Using SevenNet-l3i5 in SevenNet, we go through 15 crystals that contain manganese one at a time, looking for a density of 7.07 g/cm³ within 0.20 g/cm³.

Here are the candidates with their known mean atomic mass:

| candidate | structure | mean atomic mass (u) |
|---|---|---|
| TiVMnCo | P4mm | 53.2 |
| Mn2ZnNi4Si | R-3m | 54.8 |
| Hf2MnCo | I4mm | 117.7 |
| Li2MnCoP2 | P-4m2 | 31.6 |
| MnCoB2 | Amm2 | 33.9 |
| MnZnSO | P3m1 | 42.1 |
| MnZn3 | Cu3Au type | 62.8 |
| MnGaFe2 | Heusler | 59.1 |
| Mn2GeO4 | spinel | 35.2 |
| MnZnAs | P4/nmm | 65.1 |
| La4Mn3FeSi4 | I-42m | 74.1 |
| MnInPd2 | Heusler | 95.6 |
| Na4MnSN2 | P4/mmm | 25.9 |
| MnNiP2 | P-3m1 | 43.9 |
| TiMnZn2O6 | P4/mmm | 33.0 |

The choice is guided by earlier results for crystals that contain manganese, in which those with a higher mean atomic mass mostly have a higher density. We begin with Mn2ZnNi4Si, which gives 7.77 g/cm³. Above the target, so we choose MnNiP2, whose mean atomic mass of 43.9 u is lower, and obtain 5.82 g/cm³. Drawing a straight line through the two latest results, we expect the target near a mean atomic mass of 50.9 u. We take TiVMnCo (53.2 u) and get 7.06 g/cm³. That is within the tolerance, so the search is over.